Using SIESTA with LDA, we calculate the effective hole mass of 10 crystals that contain silicon, one at a time, until one reaches 0.7 mₑ within 0.1 mₑ. From earlier calculations, the candidates have the following values of band gap.

| candidate | band gap (eV) |
|---|---|
| Hf2SiGeO8 (C2/m) | 1.421 |
| HfSiGe2O8 (Pmmm) | 1.533 |
| TiSi2C3 (P6_3mc) | 1.066 |
| Si3GeO8 (Pmmm) | 3.865 |
| HfSiC2 (P6_3mc) | 0.957 |
| HfSiC2 (P3m1) | 0.802 |
| Mg2SiGeAs4 (I-4) | 1.068 |
| Si3Ge5 (R3m) | 0.529 |
| NaLiSi2Ge2N6 (Cm) | 3.745 |
| Mg4Si2GeSnN8 (P1) | 2.984 |

Since earlier results for crystals that contain silicon mostly pair a larger band gap with a larger effective hole mass, we choose candidates accordingly.

The first result, for Si3GeO8, is 1.2 mₑ.

To bring the value down, the search moves to a smaller band gap and takes Mg4Si2GeSnN8 (2.984 eV), which gives 1.9 mₑ.

The result for Mg4Si2GeSnN8 breaks the rule of thumb, a reminder that the band gap is not the only factor. The search continues. To bring the value down, the search moves to a smaller band gap and takes HfSiC2 (P3m1) (0.802 eV), which gives 0.8 mₑ.

This is the crystal we were after, which completes the search.